Locating the biaxial strain in its plane at which ZrTeSe (single layer) attains a target density of states near the Fermi level

The question addressed is which biaxial strain in its plane brings the density of states near the Fermi level of ZrTeSe (single layer) to 0.144 states/eV per atom, within 0.008 states/eV per atom. Answers are obtained from PBEsol calculations carried out in FLEUR. Structural relaxation was carried out beforehand with a different method, PBE. Calculations are available only at the following settings: -2, -1, 0 and +2 %.

The search begins at 0 %, where the result is 0.230 states/eV per atom. This is above the target, and a single run does not show in which direction to move. A second run is therefore made at −1 %, giving 0.267 states/eV per atom. According to a linear estimate based on the last two runs, the target should be met at about +2.3 %. At +2 %, the nearest setting that can be used, the result is 0.145 states/eV per atom. The run at +2 % gives 0.145 states/eV per atom, which lies within the tolerance. The search thus ends after three runs.